For LiAl (Fd-3m), the density depends on strain along [111] under uniaxial stress. The aim is a value of 1.74 g/cm³, within 0.01 g/cm³. The calculations are done with PBEsol in the unnamed plane-wave code. The settings at which a calculation may be performed are restricted to -3, -1.5, 0, +1.5 and +3 %.

Start at 0 %. The result is 1.79 g/cm³. So far the result was too high. It is known that stretching a crystal usually lowers its density. That pointed to +1.5 % as the next setting. The run gave 1.77 g/cm³. The last two runs give a straight line. That line hits the target at roughly +3.8 %. So the next run is at +3 %. It yields 1.74 g/cm³. The target is met within the tolerance. That ends the search after three runs.